# Which of the rubidium-doped crystals has the wanted change in volume per atom

Of 8 rubidium-doped crystals, one is sought whose change in volume per atom is -0.9 %, within 0.1 %. Runs use SevenNet-0 in SevenNet, one candidate after another. The distance to the site's neighbours of every candidate is already known from earlier calculations. The values are these.

```
candidate  crystal structure                      defect  mean distance to neighbours (Å)
Ba2CaOsO6              Fm-3m  Rb-doped, cell of 40 atoms                           3.0737
Cs2SnCl6               Fm-3m  Rb-doped, cell of 36 atoms                           3.7612
CsCdF3      cubic perovskite  Rb-doped, cell of 40 atoms                           3.1925
CsCl               rock salt  Rb-doped, cell of 32 atoms                           3.3646
KMgH3       cubic perovskite  Rb-doped, cell of 40 atoms                           2.8746
SrAu2O4               I4_1/a  Rb-doped, cell of 28 atoms                           2.8736
CrAgSe2                  R3m  Rb-doped, cell of 28 atoms                           3.1067
BaSnO3      cubic perovskite  Rb-doped, cell of 35 atoms                           3.0351
```

In earlier results for rubidium-doped crystals, the change in volume per atom was mostly smaller where the distance to the site's neighbours was larger. This rule, limited to rubidium-doped crystals, informs the selection.

For Rb-doped BaSnO3, the first candidate, the change in volume per atom is -0.1 %. Above the target, so the search moves to a larger distance to the site's neighbours. Rb-doped CrAgSe2, with 3.1067 Å, gives 3.8 %. Rb-doped CrAgSe2 does not follow the guide: its result is further off. Distance to the site's neighbours alone does not decide the matter, and the search continues. Since the value is too high, Rb-doped Cs2SnCl6 is chosen for its larger distance to the site's neighbours of 3.7612 Å. Its result is -1.0 %. The crystal matches the target of -0.9 %, so no further crystals need checking.